Calculations with Tersoff in LAMMPS 22 Jul 2025 were run for SiGe3 (P-6m2) to find the strain along [0001] under uniaxial stress giving a transverse strain of 0.3 %, within 0.1 %. Runs were limited to -3, -1.5, +1.5 and +3 %, and the answer was sought among these settings only.

We started at −3 %, which gave 0.6 %.

The value at that point was too high. Since a crystal that is stretched in one direction usually shrinks across it, the next run used +1.5 %, which gave −0.2 %.

A straight line through the last two runs reached the target at about −1.3 %. The nearest available setting was −1.5 %, which gave 0.3 %.

The value fell within the tolerance around the target of 0.3 %, which ended the search.